To identify, among 15 crystals with the cubic Laves structure, a crystal with a Young's modulus of 164 GPa to within 8 GPa, PBEsol calculations in Quantum ESPRESSO 7.5 are carried out for one candidate after another. The formation energy of every candidate is already known from previous calculations. The values are as follows.

```
candidate,formation energy (eV/atom)
HfNi2,-0.500
NaAg2,-0.054
ScPt2,-0.949
ScNi2,-0.530
HfIr2,-0.651
SrIr2,-0.218
CaAl2,-0.348
LaIr2,-0.677
ScAl2,-0.495
ZrV2,0.042
TaV2,-0.110
ZrMo2,-0.131
ZrW2,-0.137
V2W,-0.054
SrAl2,-0.281
```

Which candidate to try is decided with reference to crystals with the cubic Laves structure, for which earlier work shows that a higher formation energy is mostly accompanied by a lower Young's modulus. For HfIr2, the first crystal calculated, the Young's modulus is 361 GPa. As the result exceeds the target, the next candidate should have a higher formation energy. ZrV2, with 0.042 eV/atom, yields 40 GPa. Of the candidates not yet calculated, SrIr2, with a formation energy of −0.218 eV/atom, lies nearest to the linear estimate of −0.226 eV/atom. It gives 157 GPa. This is the crystal that was sought, and the search ends after three runs.